# Finding the biaxial strain in its plane that gives SnSb2Te4 (single layer) the electron affinity I want

The aim is to locate the biaxial strain in its plane for which the electron affinity of SnSb2Te4 (single layer) comes to 4.11 eV within 0.04 eV, using r2SCAN in VASP. The geometries used here come from an earlier relaxation with PBE. Only -1.2, 0, +1.2 and +2.4 % are available as settings for the runs.

At 0 %, the first result is 4.24 eV. The result lies above the target, and a second run at +2.4 % is needed to see which way the value moves. It comes out at 4.60 eV. A straight line through the last two runs reaches the target at about −0.9 %. The nearest available setting is −1.2 %, which gives 4.04 eV. The search ends without a match. Between −1.2 % and 0 %, two adjacent settings, the result passes through 4.11 eV, but neither falls within the tolerance. The nearer of the two is −1.2 %, giving 4.04 eV, and a linear estimate places the target near −0.8 %.

Here is the full list of runs, in the same order as I went through them above.

```
strain (%)  electron affinity (eV)
0                             4.24
2.4                           4.60
−1.2                          4.04
```